**Target mean nearest-neighbour distance of TiW2 (Cmmm): scan over biaxial strain in the (001) plane**

The task was to find the biaxial strain in the (001) plane at which the mean nearest-neighbour distance of TiW2 (Cmmm) reached 2.71 Å, within 0.01 Å. This was answered with calculations using EAM in LAMMPS. The available settings were -1.5, -0.75, 0, +0.75 and +1.5 %, and no runs were made at other values.

At 0 %, the first calculation gave 2.75 Å.

Because stretching a crystal usually moves its atoms apart, a value that was too high pointed towards −0.75 %. The run at −0.75 % gave 2.73 Å.

A straight line through the last two runs reached the target at about −1.50 %. The nearest available setting was −1.5 %, which gave 2.71 Å.

That result was close enough to 2.71 Å, so the search stopped after three runs.